# Finding the biaxial strain in the (111) plane that gives SiC (zinc blende) a chosen minimum direct gap

At which biaxial strain in the (111) plane does the minimum direct gap of SiC (zinc blende) come to 4.79 eV, within 0.01 eV? This is answered with rSCAN in VASP. Runs are available only at 0, +1, +2 and +3 %.

A first run is made at 0 %. The result is 5.09 eV. Too high a result at the end of the range leaves only one direction open. The first run gave such a result. The next run therefore uses +2 %. It yields 4.89 eV.

A straight line through the last two points crosses the target at about +3.0 %. The run at +3 %, the nearest setting, gives 4.79 eV. This lies close enough to the target of 4.79 eV. The search stops after three runs.